Matching a chosen lattice thermal conductivity at 300 K within crystals that contain zinc

Which of these 9 crystals that contain zinc comes to a lattice thermal conductivity at 300 K of 8.80 W/(m K) within 0.80 W/(m K)? Candidates are taken one at a time, with PET-OMAD-S calculations in UPET.

The Debye temperature of each candidate is known from earlier calculations:

| candidate | structure | elastic Debye temperature (K) |
|---|---|---|
| Mg2Zn2TeS3 | P3m1 | 278.91 |
| MgZnAl4O8 | F-43m | 788.92 |
| MgZn2O3 | P3m1 | 434.77 |
| ZnCdTe2 | P3m1 | 183.34 |
| Zn4Se3O | P-43m | 294.86 |
| Zn2AlAgSe4 | I-42m | 249.79 |
| Ca2ZnN2 | I4/mmm | 451.69 |
| Zn2GaIn3O8 | R-3m | 448.91 |
| MgZnTe2 | P-4m2 | 197.71 |

Earlier results for crystals that contain zinc show that those with a higher Debye temperature mostly have a higher lattice thermal conductivity at 300 K, which guides the choice here.

We begin with Zn2AlAgSe4. Its lattice thermal conductivity at 300 K is calculated as 3.76 W/(m K). Below target, hence a candidate with a higher Debye temperature: Zn4Se3O, with 294.86 K, giving 9.43 W/(m K). This crystal is the one sought, and the search ends.